The aim is to find the share of Hf replaced by Ti at which the density of states near the Fermi level of HfSe2 (CdI2 type) reaches 0.339 states/eV per atom, to within 0.007 states/eV per atom. This is determined from calculations with LDA in GPAW 26.7.0. These calculations start from structures that had already been relaxed with r2SCAN+D3(BJ). Runs can be carried out at 25, 50, 75 and 100 %, and nowhere in between.

The search begins at 50 %, which gives 0.297 states/eV per atom. This lies below the target. To establish the direction, a second run is carried out at 25 %, which gives 0.219 states/eV per atom. The last two runs, joined by a straight line, reach the target at approximately 63 %. The next run is therefore at 75 %, which gives 0.338 states/eV per atom. The target is met at 75 %, where the value is 0.338 states/eV per atom. The search took three runs.